## Screening crystals of space group I4/mmm for a target value of lattice parameter a

We seek, among 8 crystals of space group I4/mmm, a crystal with a lattice parameter a of 3.198 Å to within 0.040 Å. Each candidate is calculated in turn with PBE+D4, using the unnamed code.

Each candidate's mean atomic mass is known beforehand, as the following table shows.

| candidate | mean atomic mass (u) |
|---|---|
| TiH2 | 16.63 |
| Ca2ZnN2 | 34.71 |
| LaC2 | 54.31 |
| BaO2 | 56.44 |
| SrO2 | 39.87 |
| SnF4 | 38.94 |
| BaAl4 | 49.05 |
| Sr2Sb | 99.00 |

Earlier results for crystals of space group I4/mmm show that those with a higher mean atomic mass mostly have a larger lattice parameter a as well, and this guides the choice among the candidates. We begin with SnF4, for which the calculation gives 4.136 Å. To bring the result down, a crystal with a lower mean atomic mass is chosen, namely TiH2 at 16.63 u, and it yields 3.170 Å. The value lies within the tolerance, so this is the crystal the search was meant to find.